Dependence of the lattice parameter a of MoSnS4 (Imma) on pressure

This section determines the pressure at which the lattice parameter a of MoSnS4 (Imma) reaches 6.554 Å, within 0.002 Å, using WC calculations in SIESTA 5.4.2. Runs can be carried out at 0, 0.5, 1 and 1.5 GPa, and at no other setting.

The first run, at 0 GPa, gives 6.565 Å.
Physical reasoning fixes the next step. The present value is too high, and pressure usually shortens the lattice parameters, so the search continues with 1 GPa, giving 6.542 Å.
Following a straight line through the two latest results leads to about 0.48 GPa. The nearest setting, 0.5 GPa, produces 6.554 Å.
The target of 6.554 Å is thereby met within the tolerance, and the search ends after three runs.